The volume per atom of 13 crystals that contain tin is calculated one candidate at a time, with SevenNet-0 in SevenNet, until one comes within 0.600 Å³ of 16.015 Å³. The table below lists each candidate together with its mean atomic mass, which is already known.

```
candidate      structure  mean atomic mass (u)
SiGeSn2O8           C2/m                  38.8
ZnSnTeSe             R3m                  97.7
CuSn              P6/mmm                  91.1
Sn3Te2S            P-3m1                 107.2
SiGeSn2O8             C2                  38.8
CoAu5Sn6           P-3m1                 146.3
MoSn3TeS7            R3m                  67.0
SnPbSO2           P4/mmm                  78.0
BaSrHfSnO6        P4/nmm                  61.8
Sn2NO               R-3m                  66.9
Cu2SnF6            P-31m                  40.0
K2La2Zr3SnO12       I4mm                  47.0
Ca2ZrSnO6           I4/m                  38.6
```

Among crystals that contain tin, earlier calculations indicate that those with a higher mean atomic mass generally also have a larger volume per atom, and the selection was made on this basis.

CuSn is calculated first and gives 19.511 Å³. The result lies above the target, so MoSn3TeS7, whose mean atomic mass is lower at 67.0 u, is calculated next. It yields 24.899 Å³. MoSn3TeS7 does not follow the rule of thumb, as its result lies further from the target. Factors other than the mean atomic mass thus contribute. The search proceeds. Since the result is too high, Ca2ZrSnO6 is chosen next for its lower mean atomic mass of 38.6 u. Its calculated value is 13.302 Å³. A straight line through the last two results puts the target at a mean atomic mass of about 45.2 u. Of the remaining candidates, K2La2Zr3SnO12 comes nearest, with 47.0 u, and gives 14.400 Å³. A linear estimate based on the two most recent results suggests a mean atomic mass near 59.4 u. Calculated next is BaSrHfSnO6, the nearest remaining at 61.8 u, giving 14.409 Å³. Since the result is too low, Sn2NO is chosen next for its higher mean atomic mass of 66.9 u. Its calculated value is 15.678 Å³. Its value lies within the tolerance, and it is thus the crystal sought.